For In3As2P (P3m1), we look for the biaxial strain in the (0001) plane at which the mean nearest-neighbour distance comes to 2.6837 Å, within 0.0020 Å. Each run is a calculation with RPBE in SIESTA. Calculations are available only at the following settings: -1.5, 0, +1.5 and +3 %.

The first run, at 0 %, gives 2.6687 Å.

The value so far is too low. Since stretching a crystal usually moves its atoms apart, the next setting should lie on the side this indicates, so we try +3 %. It gives 2.6900 Å.

Taking the last two runs and joining them with a straight line, we expect the target at roughly +2.1 %. The closest available setting, +1.5 %, gives 2.6839 Å.

The result lies within the tolerance, so no further runs are needed.